For Ba2Sn3 (Immm), the biaxial strain in the (010) plane is sought at which the density comes to 5.951 g/cm³, with a tolerance of 0.009 g/cm³. Each run is a PBEsol calculation in VASP. Calculations are available only at -0.8, 0, +0.8 and +1.6 %.

The initial run is made at +0.8 % and gives 6.006 g/cm³. It is known that stretching a crystal usually lowers its density. Given a result that is too high, the search continued with +1.6 %, which gave 5.946 g/cm³. This lies within the tolerance, and the search ends after two runs. An interpolation between the calculated points puts exactly 5.951 g/cm³ at about +1.533 %.